Target: density of MoSeS (P6_3mc) equal to 6.083 g/cm³ (tolerance 0.010 g/cm³). Varied: biaxial strain in the (0001) plane. Method: PBE+D3(BJ), GPAW 26.7.0. The permitted settings are 0, +0.75, +1.5 and +2.25 %. No other values can be requested.

At 0 %, the first calculation yields 6.233 g/cm³. +0.75 % is chosen next. The value so far is too high, and stretching a crystal usually lowers its density. The run with +0.75 % gives 6.157 g/cm³. A linear estimate based on the last two runs gives +1.48 %. The closest available setting is +1.5 %. It yields 6.083 g/cm³. The result matches 6.083 g/cm³ within the tolerance. The search ends after three runs.